# Search of crystals that contain phosphorus by minimum direct gap

Among 12 crystals that contain phosphorus, which one has a minimum direct gap of 1.18 eV, within 0.05 eV? Calculations with r2SCAN in VASP check one candidate at a time. The crystal structures were relaxed beforehand with a different method, PBEsol. The candidates and their known mean atomic mass are listed here.

```
candidate,mean atomic mass (u)
Al2AsP (P-4m2),40.0
Al4GaP5 (Cm),33.3
GaIn2P3 (Imm2),65.4
In4AsP3 (Cm),78.4
Zn3P2 (P4_2/nmc),51.6
Al2Ga6As7P (P3m1),64.2
NaLaMg4P4 (P2/m),38.3
AlIn6As2P5 (R3m),72.9
GaIn2P3 (I-4m2),65.4
RuP2 (Pnnm),54.3
Si2P2O (Cmc2_1),26.8
B3Sb2P (I-4m2),51.2
```

Among crystals that contain phosphorus, earlier results link mean atomic mass and minimum direct gap. A higher mean atomic mass mostly means a smaller minimum direct gap. We pick candidates on that basis.

1. The calculation for Al2AsP comes first. It gives a minimum direct gap of 1.78 eV.
2. Above the target. The next candidate, RuP2, has a higher mean atomic mass of 54.3 u. It gives 1.16 eV.

The result meets 1.18 eV. This is the crystal we sought, found after two runs.